Tuning the lattice parameter a of MnGeO3 (R-3) through the pressure

This search looks for the pressure at which the lattice parameter a of MnGeO3 (R-3) equals 4.974 Å, with a tolerance of 0.006 Å. The calculations are done with SevenNet-l3i5 in SevenNet 0.13.0. Runs can be performed at 0, 5, 10, 15 and 20 GPa and at no other settings.

Run one is made at 0 GPa and gives 5.099 Å. The current result is too high, and pressure usually shortens the lattice parameters. This points to 5 GPa as the next setting. The run there gives 5.059 Å. By a linear estimate from the two most recent runs, the target lies at about 15.6 GPa. At 15 GPa, the nearest available setting, the result is 4.996 Å. The last two runs, joined by a straight line, meet the target near 18.5 GPa. Of the available settings, 20 GPa is closest. It gives 4.971 Å. This meets the tolerance. The search is complete.